I sought the biaxial strain in the (001) plane at which the density of ZnCdSeS (Pmm2) comes to 5.134 g/cm³ with a tolerance of 0.006 g/cm³, running r2SCAN calculations in the unnamed code at several settings. Calculations are available only at the following settings: -3, -2, -1 and 0 %.

A first calculation at 0 % yields 5.011 g/cm³. The value so far is too low. Since stretching a crystal usually lowers its density, I move to −2 %, which gives 5.089 g/cm³. On a linear estimate from the last two runs, the target lies at about −3.2 %. The next run was therefore at −3 %, which is as close as the settings allow, and it gives 5.133 g/cm³. This lies within the tolerance of the target, so I end the search here, after three runs.